# Pressure and the mean nearest-neighbour distance of YSb (rock salt)

Search for the pressure that brings the mean nearest-neighbour distance of YSb (rock salt) to 3.0573 Å, within 0.0030 Å. The values are calculated with PW91 in SIESTA. Runs can be made only at 0, 1.5, 3 and 4.5 GPa. Settings in between cannot be run.

The first run is at 0 GPa. It gives 3.1009 Å. Because pressure usually brings the atoms closer together and the current value is too high, the next setting to try is 1.5 GPa. This yields 3.0781 Å. By a linear estimate the target lies near 2.9 GPa. The nearest setting available is 3 GPa. Result: 3.0561 Å. This lies within the tolerance. The search ends.

Below is every run from the text above, in the order of calculation.

| pressure (GPa) | mean nearest-neighbour distance (Å) |
|---|---|
| 0 | 3.1009 |
| 1.5 | 3.0781 |
| 3 | 3.0561 |